The task is to determine the number of layers at which the electron affinity of MoTe2 (P6_3/mmc) reaches 3.912 eV, within 0.010 eV. This is addressed by calculations with PBE in GPAW. Prior to these calculations, all structures were relaxed with rev-vdW-DF2. Only the following settings can be evaluated: 1, 2, 3 and 4 layers.

The starting point is 1 layer. The result there is 3.709 eV. The first run, at the extreme setting, fell short of the target. The search is thus confined to one side, and the next run, at 3 layers, gives 3.878 eV. The last step went in the right direction but not far enough. The next run, at 4 layers, gives 3.912 eV. This satisfies the tolerance, and the search is concluded.